# Setting the volume per atom of ZrHfTi2N4 (Cmmm) through the biaxial strain in the (001) plane

At what biaxial strain in the (001) plane does the volume per atom of ZrHfTi2N4 (Cmmm) come to 11.25 Å³, within 0.03 Å³? The runs below, done with r2SCAN in VASP, answer this. I should say that runs are possible at 0, +1.5, +3 and +4.5 % and at nothing in between.

The first run, at 0 %, gave 10.80 Å³. Up to now the value is too low. It is known that stretching a crystal usually gives it more volume. Following that, the search moves on to +3 %, where the result is 11.25 Å³. That meets the target within the tolerance, so there was no need to go further. In all, the search used two runs.